The band gap of Zn2SiO4 (I-42d) depends on the biaxial strain in the (001) plane. We look for the setting that gives 2.603 eV, within 0.007 eV. Each run uses PBE in VASP 6.6.1. We can run the calculation only at -1.5, -0.75, 0, +0.75 and +1.5 %.

The first run, at 0 %, gives 2.638 eV.
This is above the target. We do not yet know the direction, so a second run at +1.5 % follows. It yields 2.557 eV.
The last two runs give a linear estimate of about +0.65 %. We choose +0.75 %, the closest setting, and find 2.599 eV.
The result is within the tolerance, so no further run is needed.